Sifting through crystals that contain oxygen for a given refractive index

Calculations with SG4 in VASP 6.6.1 are made one candidate at a time, to find which of 11 crystals that contain oxygen has a refractive index of 2.03, within 0.02. Structural relaxation was done beforehand, with r2SCAN.

Each candidate's band gap has been calculated before, and the values are listed below.

| candidate | band gap (eV) |
|---|---|
| MgTiZnSnO6 (R3) | 2.816 |
| Sr2SnO4 (Cmce) | 2.931 |
| Mg2TiSnO6 (R3) | 3.193 |
| MgTiO3 (R3c) | 3.438 |
| HfGeN2O (Cc) | 3.524 |
| Sr2TiO4 (I4/mmm) | 1.975 |
| SrTiO3 (R3c) | 2.031 |
| Sr4TiSnO8 (C2/m) | 3.200 |
| CaTiO3 (R3c) | 2.793 |
| Nb2O5 (C2/m) | 2.279 |
| TiZn2SnO6 (R3) | 2.605 |

Earlier results for crystals that contain oxygen show that those with a larger band gap mostly have a lower refractive index, which helps guide the choice.

A calculation for Nb2O5 opens the search and yields 2.26.

Too high, then. Next is Mg2TiSnO6, whose band gap of 3.193 eV is larger, and it yields 2.09.

Joining the last two results with a straight line points to a band gap of roughly 3.516 eV. That makes HfGeN2O, with 3.524 eV, the next choice. It returns 2.03.

That matches the target of 2.03, so this crystal is the one sought.